## Finding the biaxial strain in the (010) plane that gives TiO2 (C2/m) a chosen density

The density of TiO2 (C2/m) is to be brought to 3.544 g/cm³, within 0.007 g/cm³, by varying the biaxial strain in the (010) plane. Each run is a MACE-MPA-0 calculation in MACE. Only the settings -1.2, 0, +1.2 and +2.4 % are available for runs.

The search starts at 0 %, which gives 3.592 g/cm³.

So far the value is too high, and stretching a crystal usually lowers its density. Hence the next run uses +2.4 %. Result: 3.502 g/cm³.

A linear estimate from the last two runs gives about +1.3 %. The next run uses the nearest setting, +1.2 %, and gives 3.547 g/cm³.

The target 3.544 g/cm³ is met within the tolerance, and the search ends.

Every run made so far is collected below, earliest first.

```
strain (%),density (g/cm³)
0,3.592
2.4,3.502
1.2,3.547
```